Calculations with PET-OMAD-S in UPET were used to determine at which biaxial strain in the (001) plane the volume per atom of Ta2NbMoC4 (Cm) came to 11.102 Å³, within 0.020 Å³. The calculations were restricted to the settings 0, +0.8, +1.6 and +2.4 %, and no other values were accessible.

The first run, at 0 %, gave 10.796 Å³. Because stretching a crystal usually gives it more volume, and the value obtained so far was too low, the appropriate next setting was +0.8 %. It gave 10.903 Å³. A linear estimate from the last two runs put the target at about +2.29 %, so the next run was made at the nearest available setting, +2.4 %. It gave 11.113 Å³. This met the target within the tolerance, which concluded the search.